## Adjusting shear strain between [001] and [110] to reach a set minimum direct gap for AlAs (zinc blende)

Calculations with PBEsol in FLEUR serve to determine the shear strain between [001] and [110] at which AlAs (zinc blende) reaches a minimum direct gap of 1.74 eV, within 0.01 eV. Structures used here come from an earlier relaxation with r2SCAN. The accessible settings are limited to 0, +1.5, +3 and +4.5 %, and no intermediate values can be run.

A first run at +1.5 % yields 1.83 eV. The result lies above the target, but one run cannot tell which way to move. At +3 %, the second run gives 1.74 eV. Here the result falls within the tolerance, which concludes the search.